Which of 10 crystals that contain aluminium reaches a minimum optical phonon frequency of 62 cm⁻¹, within 4 cm⁻¹? PBE calculations in the unnamed plane-wave code test one candidate at a time.

Each candidate's bulk modulus, taken from earlier calculations:

| candidate | structure | bulk modulus (GPa) |
|---|---|---|
| AlGaIn2Sb4 | P3m1 | 41 |
| LaSc2AlO6 | R3 | 154 |
| Ga3AlAs4 | P-4m2 | 63 |
| Ti2AlN3 | P6_3mc | 191 |
| Al2O3 | R-3c | 230 |
| AlGaWO6 | P-42_1m | 205 |
| Al3CoRu2 | Pmmm | 194 |
| Al6CuPt2 | I4/mmm | 116 |
| AlGaInAs3 | P3m1 | 57 |
| Al2PN | P3m1 | 111 |

Since a higher bulk modulus has mostly meant a higher minimum optical phonon frequency for crystals that contain aluminium in earlier results, the next candidate is picked by its bulk modulus.

The search starts with AlGaIn2Sb4, which gives 29 cm⁻¹.

Since the result falls short of the target, the next candidate is chosen with a higher bulk modulus. This is Ga3AlAs4, with a bulk modulus of 63 GPa, and its calculation yields 66 cm⁻¹.

The result meets the target of 62 cm⁻¹, which ends the search with this crystal.